# Picking from crystals of space group P3m1 a crystal with the right minimum direct gap

I looked for one of 13 crystals of space group P3m1 with a minimum direct gap of 1.2 eV within 0.1 eV, calculating the candidates one by one with LDA in VASP. For the geometries, I used structures that had been relaxed with r2SCAN beforehand. For guidance, the table below gives the known mean atomic mass of each candidate.

| candidate | mean atomic mass (u) |
|---|---|
| Al3Ga2InN6 | 35 |
| Pb2SeS | 131 |
| Si2Ge | 43 |
| TiSiC2 | 25 |
| Al2SbP | 52 |
| Mg2Zn2SeS3 | 44 |
| Al2GaAs3 | 58 |
| Al3Ga2InAs6 | 65 |
| La2Y2Sc2O9 | 46 |
| ScAl5N6 | 22 |
| Al3Ga2InP6 | 43 |
| MgCd7Se8 | 90 |
| GaIn3P4 | 67 |

Among crystals of space group P3m1, a higher mean atomic mass usually goes with a smaller minimum direct gap, at least in earlier results. That steered which candidates I picked. First up was MgCd7Se8, at 0.5 eV. The value falls short, which calls for a lower mean atomic mass. GaIn3P4, with 67 u, gave 0.3 eV. The value for GaIn3P4 moved away from the target rather than towards it, a sign that the mean atomic mass alone doesn't decide things. With the result too low, I turned to Al3Ga2InN6, which has a lower mean atomic mass (35 u), and obtained 1.4 eV. Since the result is above the target, I picked Si2Ge, whose mean atomic mass is higher, at 43 u. It came out at 1.1 eV. This crystal fits the target, so no further candidates needed checking.